### Screening crystals of three elements for a given effective hole mass

The search covers 13 crystals of three elements, with the goal of an effective hole mass of 2.274 mₑ to within 0.080 mₑ. Candidates are calculated one by one with PBEsol as implemented in the unnamed code.

For each candidate, the minimum direct gap has already been calculated. These values are given in the table that follows.

| candidate | minimum direct gap (eV) |
|---|---|
| Al2GaN3 (Cmc2_1) | 3.29 |
| YTaO4 (P2/c) | 4.45 |
| Mg2SeS (R-3m) | 2.70 |
| GaAl3N4 (Pm) | 3.48 |
| HfSiC2 (P6_3mc) | 1.00 |
| Zn2TeSe (I-42d) | 1.16 |
| BiPO4 (Cmcm) | 4.07 |
| LiAlS2 (P6_3/mmc) | 2.31 |
| ThTi2O6 (C2/c) | 3.37 |
| MgSiP2 (I-42d) | 1.15 |
| Si3CO8 (C2) | 5.83 |
| Sc2ZnO4 (spinel) | 3.01 |
| ZnCdTe2 (P3m1) | 0.73 |

The choice is guided by earlier results for crystals of three elements, in which a larger minimum direct gap was mostly accompanied by a larger effective hole mass.

1. Starting with MgSiP2, the search obtains an effective hole mass of 0.337 mₑ.
2. This is too low, so the next candidate should have a larger minimum direct gap: YTaO4, with 4.45 eV. It gives 1.833 mₑ.
3. A straight line fitted to the previous two results reaches the target at a minimum direct gap of about 5.42 eV. Of those not yet calculated, Si3CO8 (5.83 eV) comes nearest and yields 2.240 mₑ.

That result is within the tolerance, so this is the crystal that was sought.